# The biaxial strain in the (0001) plane that gives LiBiO3 (R-3c) a chosen minimum direct gap

The target is a minimum direct gap of 1.113 eV for LiBiO3 (R-3c), within 0.010 eV. The setting to vary is biaxial strain in the (0001) plane. Each run uses mBJ in VASP. The geometries were not relaxed in this step. They had been relaxed with PBE before. The settings at which a calculation may be performed are restricted to -2, -1, 0, +1 and +2 %.

Start at -1 %. The result is 1.209 eV.
The value is too high. With one run, the direction is open. A second run at +1 % yields 1.089 eV.
The target lies between the results at -1 % and +1 %. So the next run is at 0 %, between them. It gives 1.147 eV.
Here the search stops without success. The results for 0 % and +1 % lie on either side of 1.113 eV. No setting sits between these two. Neither result falls within the tolerance. Of the two, +1 % is closer, giving 1.089 eV. A linear estimate places the target near +0.6 %.